Calculations with PBEsol, performed in VASP, are used to locate the biaxial strain in the (0001) plane at which Zn3AlInO6 (R3m) has a volume per atom of 11.553 Å³, within 0.010 Å³. Within this study, a crystal can be computed at -1, -0.5, 0, +0.5 and +1 % only.

An initial run is made at 0 %, and it gives 11.492 Å³. It is well established that stretching a crystal usually gives it more volume. As the current result was too low, the setting +1 % was the sensible next choice, and it returned 11.618 Å³. A linear estimate from the two most recent results points to roughly +0.48 %. The closest setting that can be used is +0.5 %, and it yields 11.552 Å³. This meets the target within the tolerance, and three runs were needed in all.